To find the biaxial strain in the (001) plane at which Ge (diamond) attains a maximum zone-centre phonon frequency without LO shift of 270.6 cm⁻¹, within 0.7 cm⁻¹, we performed a series of rev-vdW-DF2 calculations with Quantum ESPRESSO. Since runs are possible only at 0, +1.2, +2.4 and +3.6 %, the answer is restricted to these values.

An initial calculation at 0 % yields 278.2 cm⁻¹. With the first run at the edge of the range giving too high a value, the search could continue in one direction only, and the run at +1.2 % then gave 270.2 cm⁻¹. This is close enough to the target of 270.6 cm⁻¹ to fall within the tolerance, which ended the search.